### Screening crystals of space group R-3m for a target shear modulus

For 14 crystals of space group R-3m, the shear modulus is computed candidate by candidate with PET-OMat-S in UPET until one reaches 28 GPa within 6 GPa. For each candidate, the volume per atom is available from earlier calculations and is given in the table below.

| candidate | volume per atom (Å³) |
|---|---|
| LiAlS2 | 16.020 |
| CoRuSi2Ge2 | 15.102 |
| Ni2Cu2Ir | 12.179 |
| ZnBe6Ni | 8.946 |
| GdYBi2 | 32.362 |
| Sc5Ga2N7 | 11.040 |
| CuRhO2 | 11.987 |
| TaNb4C5 | 11.391 |
| BeSnSe2 | 20.731 |
| Hf2VMn4W | 14.085 |
| K2PbBi3 | 36.914 |
| ScVC2 | 10.555 |
| Na4PdPt | 27.021 |
| FeRu | 12.885 |

Among crystals of space group R-3m, previous calculations indicate that those with a larger volume per atom mostly have a lower shear modulus, which is used to select the next candidate. The first candidate, TaNb4C5, gives a shear modulus of 159 GPa. This is above the target, so the next candidate has a larger volume per atom: K2PbBi3, with a volume per atom of 36.914 Å³. It gives 7 GPa. A straight line through the last two results places the target at a volume per atom of about 33.388 Å³. The closest remaining candidate is GdYBi2 (32.362 Å³), which gives 26 GPa. With this result, the crystal matching the target of 28 GPa is found.